At which uniaxial strain along x does MgH2 (CdI2 type) have a pressure of -0.43 GPa, within 0.10 GPa? To be answered by PBEsol calculations in the unnamed plane-wave code. Runs are available only at -5.27, -0.59, +0.74 and +1.27 %.

Start at +1.27 %. Result: -0.65 GPa. The result is too low, and stretching a crystal lowers the pressure in it. That points to -0.59 %, which was run next and gives 0.32 GPa. From a linear fit to the last two runs, target near +0.85 %. Closest setting +0.74 % gives -0.38 GPa. This is within the tolerance around the target of -0.43 GPa, so the search ends here after three runs.